The formation energy of crystals of space group P4/mmm and the search for a given value

The question was which of 13 crystals of space group P4/mmm has a formation energy of −3.13 eV/atom, within 0.10 eV/atom. The formation energy had to be calculated with PBEsol in VASP for one candidate at a time. Earlier calculations provide the mean nearest-neighbour distance for all of the candidates, which I list here.

```
candidate   mean nearest-neighbour distance (Å)
Ta3Ge5                                   2.7908
Rb4HCl3                                  3.1593
Al4CoPtRh2                               2.5417
YScN2                                    2.3374
Sr2Zr3SnO9                               2.2330
Ti2TaNbRu4                               2.6771
Cs2GeSnI6                                3.2097
Ca3ZrTi2O9                               2.0916
Ga2PdPt                                  2.6636
K2CuBr4                                  2.6802
LaTa2TlO7                                2.1052
Yb2SO                                    2.5955
BaSrO2                                   2.6770
```

Earlier results for crystals of space group P4/mmm show that those with a larger mean nearest-neighbour distance mostly have a higher formation energy. I used this to guide the choice of candidates.

1. The first calculation, for YScN2, gave −1.90 eV/atom.
2. That is too high, so I took a crystal with a smaller mean nearest-neighbour distance next: Ca3ZrTi2O9, with a mean nearest-neighbour distance of 2.0916 Å. It gave −3.19 eV/atom.

This is the crystal I was looking for, so the search ends here.